Target: a density of 4.305 g/cm³ for ZrS2 (P2_1/c), within 0.009 g/cm³. The setting varied is biaxial strain in the (010) plane, and each run uses PBEsol in GPAW 26.7.0. Runs can be performed only at -1.6, -0.8, 0, +0.8 and +1.6 %.

The search starts at -1.6 %, which gives 4.433 g/cm³. Current value: too high. As stretching a crystal usually lowers its density, the search turns to 0 %, which returns 4.344 g/cm³. Drawing a straight line through the last two results gives about +0.70 %, so the next run is at +0.8 %, the nearest setting. It gives 4.302 g/cm³. That is close enough to 4.305 g/cm³, and the search finishes here.